Ba2CuHgO4 (P4/mmm): finding the biaxial strain in the (001) plane that gives the wanted mean nearest-neighbour distance

Here we look for a biaxial strain in the (001) plane that brings the mean nearest-neighbour distance of Ba2CuHgO4 (P4/mmm) to 2.136 Å. The tolerance is 0.002 Å. The runs use LDA in the unnamed code. Only a fixed set of settings can be run: -3, -1.5, 0, +1.5 and +3 %.

We start at 0 %. The result is 2.112 Å. The last value was too low. Since stretching a crystal usually moves its atoms apart, the right move is toward +3 %. The result there is 2.136 Å. This is close enough to the target of 2.136 Å, and we stop after two runs.